Choosing the biaxial strain in the (0001) plane for a set band gap in Al2O3 (R-3c)

Wanted is the biaxial strain in the (0001) plane at which the band gap of Al2O3 (R-3c) comes to 6.293 eV, give or take 0.080 eV. The answer comes from calculations with PBE+D3(BJ) in SIESTA. Runs are possible only at -3, -1.5, 0, +1.5 and +3 %.

The search begins at 0 %, which gives 5.942 eV.

The result lies below the target. The direction is not yet known from a single run. A second run at -3 % gives 6.528 eV.

Joined by a straight line, the last two runs reach the target at about -1.8 %. So the next run is at -1.5 %, the nearest setting available. It gives 6.285 eV.

The result is close enough to the target. No further runs are needed.

Below is every run from this search, earliest first.

```
strain (%)  band gap (eV)
0                   5.942
-3                  6.528
-1.5                6.285
```